**Picking one of the films that contain silver by its work function**

Goal: find which of 15 films that contain silver has a work function of 4.547 eV, within 0.050 eV. We calculate the work function one candidate at a time with PBEsol in VASP 6.6.1. Earlier calculations supply the mean nearest-neighbour distance of the candidates. They appear in the following table.

| candidate | crystal structure | film | mean nearest-neighbour distance (Å) |
|---|---|---|---|
| AlCuAg2(11-20) | P3m1 | 8.5 Å | 2.5463 |
| CdAg(11-20) | – | 8 Å, Ag at the surface | 2.8315 |
| Al6Ag(11-20) | R-3 | 7.5 Å | 2.7508 |
| CdAgSb(110) | half-Heusler | 11.6 Å | 2.7998 |
| AgW3(111) | Cu3Au type | 4.6 Å | 2.6148 |
| Ni2CuAg(100) | – | 8 Å, Ag at the surface | 2.4239 |
| InNiAg(100) | I4mm | 6.3 Å | 2.5841 |
| ScAg(110) | CsCl type | 9.6 Å | 2.8295 |
| Ti2Ag2SiGe(100) | Pmn2_1 | 5.7 Å | 2.5459 |
| MgScAg2(110) | – | 10 Å, Mg at the surface | 2.8538 |
| TaAgW3(010) | Cm | 6.8 Å | 2.6652 |
| ScZn2Ag3(110) | – | 7 Å, Zn at the surface | 2.7239 |
| AlCuAg(11-20) | P3m1 | 4.2 Å | 2.5314 |
| Li10Cd5Cu2Ag3(100) | – | 11 Å, Cu at the surface | 2.6783 |
| LiAg3(100) | I4/mmm | 8.0 Å | 2.7532 |

For films that contain silver, earlier results link a larger mean nearest-neighbour distance to a smaller work function in most cases. That guides which candidate comes next.

ScAg(110) goes first, with a work function of 3.645 eV.

Below target, so a smaller mean nearest-neighbour distance is next: AlCuAg(11-20) (2.5314 Å) gives 4.532 eV.

This crystal is the one the search looks for, so it stops here.